### Finding the biaxial strain in the (11-20) plane at which AuSn (NiAs type) reaches a target maximum zone-centre phonon frequency without LO shift

Calculations with PBEsol in the unnamed code are used to determine the biaxial strain in the (11-20) plane at which the maximum zone-centre phonon frequency without LO shift of AuSn (NiAs type) equals 178.3 cm⁻¹, within a tolerance of 2.0 cm⁻¹. Runs are available at -4.5, -3, -1.5 and 0 % and at no other settings.

The run at 0 % serves as a starting point and gives 163.3 cm⁻¹. An extreme setting was tried first. Its result falls short of the target, which leaves settings on one side only. Next: -3 %, with 194.1 cm⁻¹. A linear estimate from the last two runs places the target near -1.5 %. We therefore run at -1.5 %, the closest setting available, and obtain 178.2 cm⁻¹. This agrees with the target of 178.3 cm⁻¹ within the tolerance, which concludes the search after three runs.